The task is to find the shear strain between [110] and [001] that brings the band gap of Si2C3 (I-4m2) to 1.654 eV, within 0.006 eV. Each run uses GFN1-xTB in tblite 0.8.0. Runs are possible at 0, +1.8, +3.6 and +5.4 % only.

At 0 %, the first calculation gives 1.776 eV. The first result, from a setting at the end of the range, lies above the target. The remaining settings all lie on one side, and the search picks +1.8 % from them. This run returns 1.760 eV. The last step moved the right way but not far enough, so the next run goes further, to +5.4 %. It gives 1.656 eV. With this result inside the tolerance, the search concludes after three runs.